# Crystals of space group P-3m1: search for a crystal with the required net spin moment per atom

Among 13 crystals of space group P-3m1, a crystal with a net spin moment per atom of 0.78 μB (tolerance 0.04 μB) was sought. Each candidate was calculated in turn with LDA (VWN) in FLEUR. The structures were not relaxed in these runs. They had been relaxed earlier with PBEsol. Values of density of states near the Fermi level for all candidates, taken from previous calculations, were as follows.

| candidate | DOS within 0.2 eV of the Fermi level (states/eV per atom) |
|---|---|
| FeCoPd | 1.0 |
| CoNiPd | 1.3 |
| Ti2CrN3 | 0.5 |
| CdCu2SnO4 | 0.6 |
| Ta2CrC3 | 0.5 |
| CaMn2Sb2 | 1.2 |
| CoCuPd | 1.0 |
| CoCu | 0.6 |
| SrMn2As2 | 0.8 |
| CoIr | 1.0 |
| Fe2Si | 0.6 |
| ZrCrN2 | 0.4 |
| MnAg2N2 | 0.4 |

The candidates were ordered using a trend found in earlier results for crystals of space group P-3m1: those with a higher density of states near the Fermi level mostly had a larger net spin moment per atom. A first calculation for Ta2CrC3 returned 0.24 μB. Since the value fell short of the target, FeCoPd was chosen for its higher density of states near the Fermi level of 1.0 states/eV per atom. The result was 1.54 μB. Since the value exceeded the target, CoCu was chosen for its lower density of states near the Fermi level of 0.6 states/eV per atom. The result was 0.77 μB. This crystal matched the requirement, and the search ended after three runs.